## Control of volume per atom in WN (WC type) by biaxial strain in the (0001) plane

Using PBE in VASP, runs at several settings of the biaxial strain in the (0001) plane are made until the volume per atom of WN (WC type) lies within 0.020 Å³ of 10.496 Å³. The available settings are limited to 0, +1, +2 and +3 %.

The first run, at 0 %, gives 10.374 Å³. The value so far is too low. Since stretching a crystal usually gives it more volume, the next setting is +1 %, which gives 10.500 Å³. The target value 10.496 Å³ is reached within the tolerance, which ends the search.